# Screening crystals of two elements for a given density

We now ask which of 14 crystals of two elements has a density of 7.26 g/cm³, within 0.40 g/cm³. The density is calculated with PBEsol in VASP 6.6.1, one candidate at a time. For every candidate the mean atomic mass is known in advance, as listed below.

```
candidate     structure  mean atomic mass (u)
Li2Se      antifluorite                  31.0
ZnO              Cmc2_1                  40.7
CdH2           fluorite                  38.1
Al2Au            I4/mcm                  83.6
Ta3Si             Fm-3m                 142.7
AlNi               Cmmm                  42.8
SrTe            WC type                 107.6
Si2N             I4/mmm                  23.4
ZnBi3        Cu3Au type                 173.1
InBi        zinc blende                 161.9
ZrSn2              Fddd                 109.5
TiCo          CsCl type                  53.4
HF                 Pnma                  10.0
WSn           rock salt                 151.3
```

The choice is guided by what earlier results show for crystals of two elements. Within this group, a higher mean atomic mass mostly comes with a higher density.

The calculation for Li2Se comes first and gives 2.93 g/cm³.

We are below the target, and a crystal with a higher mean atomic mass comes next: ZrSn2, at 109.5 u. Its result is 8.21 g/cm³.

A linear estimate gives a mean atomic mass of about 95.4 u. Among the remaining candidates, Al2Au comes closest at 83.6 u. It gives 8.09 g/cm³.

That lies above the target, so we look for a lower mean atomic mass. The choice is TiCo, whose mean atomic mass is 53.4 u, and the result is 7.01 g/cm³.

Since this falls within the tolerance, this crystal is the answer, found after four runs.